A chosen mean nearest-neighbour distance sought among crystals that contain silicon

It was to be found which of 15 crystals that contain silicon reaches a mean nearest-neighbour distance of 2.4808 Å, within 0.0400 Å. For this, the candidates were calculated one at a time with rev-vdW-DF2, using CP2K 2026.2.

Below, each candidate is given with its mean atomic mass, which was known in advance.

| candidate | mean atomic mass (u) |
|---|---|
| GeSiC2 (R3m) | 31.18 |
| Si3GeC4 (P3m1) | 25.62 |
| CdSiP2 (R3m) | 50.61 |
| Si4Ge3Pb2C3 (P3m1) | 65.06 |
| Ta2Si4GeC5 (P3m1) | 50.58 |
| ZrSiTe (P4/nmm) | 82.30 |
| Si2Ge7Sn3 (Cm) | 76.73 |
| Si3Ge3N8 (P-6) | 29.59 |
| TaSiC2 (Pmm2) | 58.26 |
| TiNbSi (P-62m) | 56.29 |
| LaAlSi (I4_1md) | 64.66 |
| SiGe5 (P3m1) | 65.21 |
| NiPtSi2 (P4mm) | 77.49 |
| SiGe (P3m1) | 50.36 |
| PdPtSi (half-Heusler) | 109.86 |

In the search, use was made of earlier results for crystals that contain silicon, which show that a larger mean nearest-neighbour distance is mostly found together with a higher mean atomic mass.

1. First, Si3GeC4 was calculated, with a result of 1.8378 Å.
2. Too low, so the search moved to a higher mean atomic mass, choosing SiGe5 at 65.21 u. It gave 2.4648 Å.

With this value the target of 2.4808 Å is reached within the tolerance, and this crystal was taken as the answer after two runs.